The task is to find, among 8 crystals of space group Pnma, a crystal with a minimum direct gap of 3.81 eV to within 0.20 eV. Each candidate is calculated in turn with PBEsol+D3 in SIESTA. For each candidate, the volume per atom has already been calculated, and these values are collected in the following table.

<table>
<tr><th>candidate</th><th>volume per atom (Å³)</th></tr>
<tr><td>CaF2</td><td>11.90</td></tr>
<tr><td>BiSCl</td><td>23.93</td></tr>
<tr><td>SbOF</td><td>15.62</td></tr>
<tr><td>BaI2</td><td>40.13</td></tr>
<tr><td>Li2S</td><td>13.66</td></tr>
<tr><td>NaMgF3</td><td>11.38</td></tr>
<tr><td>BiSI</td><td>28.31</td></tr>
<tr><td>BiSBr</td><td>25.36</td></tr>
</table>

For crystals of space group Pnma, earlier results indicate that the minimum direct gap is mostly smaller where the volume per atom is larger, and the search made use of this.

The search starts with BiSBr, for which the minimum direct gap is 1.79 eV.

With the result too low, the search moves to Li2S, whose volume per atom of 13.66 Å³ is smaller, and obtains 3.91 eV.

The search thus ends with this crystal as the one that was sought.